**Choice of pressure for a set maximum atomic spin moment of AlInFe2Cu2 (P-6m2)**

This entry seeks the pressure at which AlInFe2Cu2 (P-6m2) has a maximum atomic spin moment of 2.316 μB. A deviation of 0.010 μB is accepted. The runs use PBE in VASP. The permitted settings are 0, 2.5, 5 and 10 GPa. Runs at other settings are not possible.

Run one is at 0 GPa. It gives 2.403 μB. The first setting tried was the outermost one available. The value it produced was too high. Only one direction is left open. The next run uses 5 GPa and returns 2.296 μB.

The runs at 0 GPa and 5 GPa lie on either side of the target. A run at 2.5 GPa, in between, gives 2.347 μB. The settings 2.5 GPa and 5 GPa are neighbours among those available. The target of 2.316 μB lies between their results. Neither result is within the tolerance. The closer of the two is 5 GPa, with 2.296 μB. A straight line between the two results reaches the target at about 4.0 GPa.

Table of runs, in order of calculation:

| pressure (GPa) | max. spin moment of an atom (μB) |
|---|---|
| 0 | 2.403 |
| 5 | 2.296 |
| 2.5 | 2.347 |